Screening crystals that contain aluminium for a target band gap

We sought which of 14 crystals that contain aluminium has a band gap of 0.947 eV, within 0.100 eV, calculating the band gap one candidate at a time with PBEsol+D3 in SIESTA. For every candidate, the mean atomic mass was available beforehand and is given below.

```
candidate,structure,mean atomic mass (u)
AlGaCu2Se4,I-4,67.46
AlBiO3,cubic perovskite,56.79
AlIn4BiP4,Cm,81.91
Al4As3P,P-43m,45.46
Al2In4SbAs3P2,P1,76.81
Al2O3,R3m,20.39
AlAgSeS,I2_12_12_1,61.47
AlIn3Hg2Te8,C2,128.10
LaAlSe3,R-3c,80.56
Al2CdSe4,I-4,68.89
AlIn2Cu3O6,C2/m,45.27
GaAlN2,P3m1,31.18
Al2Ga2Se3S,P3m1,57.80
HgAl2Se4,I-4,81.49
```

Among crystals that contain aluminium, a higher mean atomic mass has mostly gone with a smaller band gap in earlier results, and the choice of candidates is guided by this.

Calculated first, AlIn3Hg2Te8 has a band gap of 0.693 eV. As the result is too low, AlIn4BiP4 was taken next because of its lower mean atomic mass, 81.91 u, and it gives 0.000 eV. For AlIn4BiP4, the result moved away from the target rather than toward it, indicating that more than the mean atomic mass is at play. With the result below the target, we turned to Al2Ga2Se3S, whose mean atomic mass of 57.80 u is lower, and found 0.886 eV. As this value agrees with 0.947 eV within the tolerance, this is the crystal sought, and the search ends here.